For Mn4FeCo4Ni4Cu3 (I4mm), I searched for the pressure that brings the lattice parameter c to 11.03 Å ± 0.01 Å. All runs used PET-OMat-S in UPET. In this setup, runs are possible only at 0, 2.5, 5 and 10 GPa.

I began with a run at 10 GPa, which gave 10.88 Å. So far the result is too low. It is known that pressure usually shortens the lattice parameters. On that basis I continued with 2.5 GPa, which gave 11.03 Å. The result lies within the tolerance of the target, so no further runs are needed.